**Selection by band gap within crystals of space group P1**

The task is to identify, among 11 crystals of space group P1, one with a band gap of 3.6 eV within 0.1 eV. Calculations with r2SCAN in GPAW are carried out for one candidate at a time. Each candidate's mean atomic mass, known beforehand, is given in the following table.

| candidate | mean atomic mass (u) |
|---|---|
| Mg2InCuSe4 | 68 |
| Zr3HfS8 | 59 |
| Zn4Si3GeN8 | 33 |
| Ta3VO10 | 54 |
| NaLiY2S4 | 42 |
| ZrZnCu2Se3S | 69 |
| Cd2GeSnAsP3 | 73 |
| Ga2TeSe2 | 85 |
| Si5Ge7P16 | 41 |
| Cd2Cu4Si2Te7Se | 94 |
| CdCu2GeTe4 | 103 |

For crystals of space group P1, a higher mean atomic mass has mostly been accompanied by a smaller band gap in earlier results. This relation is used to direct the search. The search started from CdCu2GeTe4, for which the calculated band gap is 0.0 eV. Because the result is too low, a candidate with a lower mean atomic mass followed, namely Si5Ge7P16 with 41 u. The calculated value is 0.5 eV. As the value is too low, the search moved to a lower mean atomic mass, taking Zn4Si3GeN8 (33 u). The outcome was 3.6 eV. This identifies the crystal sought, and no further candidates need to be examined.